There are 12 crystals that contain oxygen to choose from, and the goal is a density of 5.574 g/cm³ within 0.200 g/cm³. Candidates are calculated in turn with PBE in GPAW. The mean atomic mass is already known for every candidate and is listed below.

\begin{tabular}{lr}
\hline
candidate & mean atomic mass (u) \\
\hline
HfSiGe2O8 (P2) & 40.0 \\
MgO2 (Pa-3) & 18.8 \\
La2LuAlO6 (P4/mmm) & 57.6 \\
Hf2TiTaO8 (P-4m2) & 59.5 \\
CdGe2SnO7 (C2) & 44.4 \\
CaMgRh4O8 (F-43m) & 43.1 \\
MgHfO3 (R-3) & 50.2 \\
BaSrHf2O6 (Fm-3m) & 67.8 \\
BaO (rock salt) & 76.7 \\
CdSeO4 (Cmcm) & 42.6 \\
Ca2ZrTiO6 (C2/m) & 31.5 \\
Si3SnO8 (P3) & 27.6 \\
\hline
\end{tabular}

The choice follows a trend seen in earlier results for crystals that contain oxygen: those with a higher mean atomic mass mostly have a higher density as well. I started with CdSeO4 and got a density of 4.669 g/cm³. The last result lies below the target. Going to a higher mean atomic mass, the choice is MgHfO3 with 50.2 u, giving 7.053 g/cm³. Linearly, the last two results point to a mean atomic mass near 45.5 u. The next candidate is CdGe2SnO7, whose mean atomic mass of 44.4 u is nearest, and it gives 5.486 g/cm³. That matches the target within the tolerance, so the search stops with this crystal.